Which of 13 crystals that contain fluorine has a maximum zone-centre phonon frequency without LO shift of 716.0 cm⁻¹, within 100.0 cm⁻¹? This is answered by calculating the maximum zone-centre phonon frequency without LO shift of one candidate at a time, with SevenNet-l3i5+D3(BJ) in SevenNet.

The table below lists the volume per atom of each candidate, taken from earlier calculations.

```
candidate,volume per atom (Å³)
LiScH2F2 (R3m),10.4
CuH12C4N20F2 (P4nc),9.1
LiLaH2F2 (R3m),12.4
Li3AgF4 (R-3m),9.6
HfTiF8 (P2),14.6
K2CdI2F2 (P4/mmm),30.2
BaHgAsF (P4/nmm),23.0
La2In2N3F3 (Pm),16.1
SiH22C16Br6N2F2 (P-1),11.5
KMgF3 (cubic perovskite),12.9
CuSbCl2F2 (Pmn2_1),18.4
LiCd5O3F5 (R3m),15.3
RbLiBrF (R3m),21.7
```

Within crystals that contain fluorine, previous results show an opposite trend between the two properties: as the volume per atom increases, the maximum zone-centre phonon frequency without LO shift mostly decreases. The next candidate is chosen with this in mind.

First, SiH22C16Br6N2F2 is calculated. Its maximum zone-centre phonon frequency without LO shift is 3188.0 cm⁻¹. Too high, so the next choice is RbLiBrF, whose volume per atom is larger (21.7 Å³). The result is 309.9 cm⁻¹. A linear estimate from the last two results places the target near a volume per atom of 20.3 Å³. The closest remaining candidate is CuSbCl2F2, at 18.4 Å³. It gives 483.2 cm⁻¹. By a linear estimate from the last two results, the target corresponds to a volume per atom near 14.0 Å³. The closest remaining candidate is HfTiF8 (14.6 Å³), which yields 755.6 cm⁻¹. The search stops here, since this crystal is the one that was looked for.